## A wanted density of states near the Fermi level sought among films with (100) faces

Calculations with PBE in Quantum ESPRESSO are made for one candidate at a time, to find which of 11 films with (100) faces has a density of states near the Fermi level of 1.249 states/eV per atom within 0.030 states/eV per atom. Earlier calculations give the following values of the mean nearest-neighbour distance for the candidates.

```
candidate	crystal structure	film	mean nearest-neighbour distance (Å)
WMo(100)	Cmmm	6.4 Å	2.6085
CrCuF4(100)	Cmmm	13.5 Å	1.9688
MnMo(100)	Cmmm	9.3 Å	2.5495
Ta4WC5(100)	I4/m	14.1 Å	2.1296
FeCoPd(100)	I4mm	7.2 Å	2.4216
CoNi3Si4(100)	P2_1/m	7.7 Å	2.2934
W2MoSi6(100)	C2/m	11.8 Å	2.5089
Rh3Ge2As(100)	–	9 Å, As at the surface	2.4513
Zr2Hf3N5(100)	C2/m	14.0 Å	2.1823
MoO2(100)	P4_2/mnm	11.7 Å	1.9767
TiNbO4(100)	Cmmm	10.0 Å	1.9319
```

Earlier results for films with (100) faces indicate that a larger mean nearest-neighbour distance mostly comes with a higher density of states near the Fermi level, and the candidates are chosen with this in mind.

1. The first candidate is TiNbO4(100), for which a density of states near the Fermi level of 0.451 states/eV per atom is obtained.
2. The result falls short of the target, and a candidate with a larger mean nearest-neighbour distance is therefore chosen, namely MnMo(100) (2.5495 Å). It yields 0.991 states/eV per atom.
3. This is too low, so a crystal with a larger mean nearest-neighbour distance is taken next: WMo(100), with 2.6085 Å. It gives 1.256 states/eV per atom.

The target is met by this crystal, so no further candidates are examined.